## Which of the crystals that contain bismuth has the wanted Young's modulus?

Out of 17 crystals that contain bismuth, which one has a Young's modulus of 181.16 GPa (within 8.00 GPa)? To find out, we calculated the Young's modulus for the candidates one after the other, using MACE-MPA-0 in MACE 0.3.16. Earlier calculations give us the formation energy of each candidate, listed in the following table.

```
candidate,formation energy (eV/atom)
K2NbBiO6 (R3),-1.94
Li2BiSbS4 (P4/mmm),-0.65
Cs2AuBiI6 (P4/mmm),-0.94
CsRbTl2Bi4O8 (C2),-1.29
Zn2AgBiO4 (Pmc2_1),-0.96
NaRu2BiO6 (P4/mmm),-1.16
Si2Bi2O7 (Fd-3m),-2.02
Zr5Bi3P (P6_3/mcm),-0.66
Y2BiSbO7 (Imma),-2.54
Ba2BiPO6 (Fm-3m),-2.21
CsLi6BiO6 (R-3m),-1.77
HfCoBi (half-Heusler),-0.35
TaBi2SbO8 (Immm),-1.87
LiHf2BiO6 (Fm-3m),-2.65
Ga4BiSb3 (Pmm2),-0.12
Na4Ta2NbBiO12 (I4/mmm),-2.32
BiPO5 (Cc),-1.62
```

Among crystals that contain bismuth, earlier results show that a lower Young's modulus is mostly found where the formation energy is higher. This guided our choice.

1. First we calculated K2NbBiO6: 70.64 GPa.
2. The value is below the target, so we picked LiHf2BiO6, which has a lower formation energy (-2.65 eV/atom). Its result is 182.27 GPa.

This matches 181.16 GPa within the tolerance, so the search is over.